Screening crystals of three elements by volume per atom

Calculations with PBEsol+D3(BJ) in SIESTA 5.4.2 are used to find which of 13 crystals of three elements has a volume per atom of 11.69 Å³, within 0.80 Å³. They are made for one candidate at a time.

What we know in advance is the mean atomic mass of each candidate, shown in the table below.

| candidate | mean atomic mass (u) |
|---|---|
| ZnHgF4 (Cmmm) | 57 |
| GaInP2 (P3m1) | 62 |
| GaInS2 (R3m) | 62 |
| Zn2AsBr (R3m) | 71 |
| CsPbCl3 (cubic perovskite) | 89 |
| ZnHgS2 (Cm) | 83 |
| GaAlAs2 (P-4m2) | 62 |
| MgHgS2 (R3m) | 72 |
| Ga2InN3 (Cm) | 49 |
| Na5Li3Te4 (P-43m) | 54 |
| MgZnO2 (Pmn2_1) | 30 |
| MgZn3O4 (P-43m) | 36 |
| Cd4Te3Se (Cm) | 114 |

For crystals of three elements, previous results indicate that the mean atomic mass and the volume per atom tend to rise together, those with a higher mean atomic mass mostly having a larger volume per atom. We use this to pick candidates. We begin with Zn2AsBr and obtain 23.83 Å³. Too high. Following the rule of thumb, we choose MgZnO2, whose mean atomic mass of 30 u is lower, and find 11.72 Å³. With this, the crystal that matches the target of 11.69 Å³ has been found.